**Tuning the density of Sc2Ge2O7 (C2/m) by biaxial strain in the (100) plane**

This search looks for the biaxial strain in the (100) plane that brings the density of Sc2Ge2O7 (C2/m) to 4.089 g/cm³. A deviation of up to 0.006 g/cm³ is accepted. All runs use MACE-MPA-0+D3(BJ) in MACE. Runs were possible only at the settings -1.5, -0.75, 0, +0.75 and +1.5 %.

A first calculation at 0 % returns 4.146 g/cm³. The value obtained so far is too high. Since stretching a crystal usually lowers its density, the search moves to +0.75 %. This run gives 4.115 g/cm³. A linear estimate from the last two points puts the target near +1.38 %. We run at +1.5 %, the closest setting available. The result is 4.086 g/cm³. This is close enough to the target value of 4.089 g/cm³. The search therefore ends.

Each run mentioned so far appears in the table below. Rows follow the order in which the runs were made.

```
strain (%)  density (g/cm³)
0                     4.146
0.75                  4.115
1.5                   4.086
```